At which biaxial strain in the (001) plane does the volume per atom of ZrAs (rock salt) come to 21.008 Å³, within 0.030 Å³? This is answered with calculations using PBE in VASP 6.6.1. At settings other than 0, +0.5, +1 and +1.5 %, no runs could be done.

A first run at 0 % results in 20.473 Å³.

Up to this point the value was too low. It is known that stretching a crystal usually gives it more volume, so the search moved to +1 % and obtained 20.823 Å³.

A linear estimate from the last two runs puts the target at about +1.53 %, so the next run is at +1.5 %, the nearest setting available. It gives 21.002 Å³.

This is within the tolerance, so the search ended after three runs.